Using SIESTA 5.4.2 with PBEsol, we search for the biaxial strain in the (010) plane at which BiPO4 (Cmcm) has a minimum direct gap of 3.91 eV, to within 0.01 eV. Runs can be done at 0, +0.75, +1.5 and +2.25 %, but not at any setting in between or beyond.

The first run, at +2.25 %, gives 3.80 eV. The first run used the setting at one end of the range, and its value came out too low. That leaves only settings on one side, so the next run uses +0.75 %. It gives 3.89 eV. The last step went the right way but not far enough, so the next run is at 0 %, further on. It gives 3.91 eV. This lies within the tolerance, and we stop here after three runs.

The table below lists every run described above, in the order in which they were made.

\begin{tabular}{lr}
\hline
strain (\%) & minimum direct gap (eV) \\
\hline
2.25 & 3.80 \\
0.75 & 3.89 \\
0 & 3.91 \\
\hline
\end{tabular}